Finding the right share of In replaced by Al for the mean nearest-neighbour distance of InN (wurtzite)

You wanted to know what share of In replaced by Al brings the mean nearest-neighbour distance of InN (wurtzite) to 1.917 Å, give or take 0.005 Å. I ran PBE calculations in VASP to find out. The calculations can only be run at 0, 37.5, 62.5, 87.5 and 100 %.

At 0 %, the starting point, the result was 2.184 Å.

The first run used a setting at one end of the range, and its result was too high. That leaves only the settings on one side, so I tried 37.5 % next, which gave 1.987 Å.

Going by a straight line through the two most recent runs, the target should lie near 51 %. I used the nearest available setting, 62.5 %, which gave 1.951 Å.

A straight line through the last two runs reaches the target at about 86 %. The nearest available setting is 87.5 %, which gave 1.915 Å.

That falls within the tolerance, so no further runs were needed.